I want to find the pressure at which Si3C (R3m) has a density of 2.988 g/cm³, within 0.020 g/cm³. For this I use Tersoff in LAMMPS 22 Jul 2025. For this question I work with the settings 0, 5, 10 and 15 GPa only, because those are the ones at which a run can be done.

The first run, at 0 GPa, gives 2.770 g/cm³. The value so far is too low. Since pressure raises the density, I move to 5 GPa, which gives 2.885 g/cm³. A linear estimate based on the last two runs points to about 9.5 GPa. At 10 GPa, the nearest available setting, the result is 2.990 g/cm³. The result lies within the tolerance of the target, so I am done after three runs.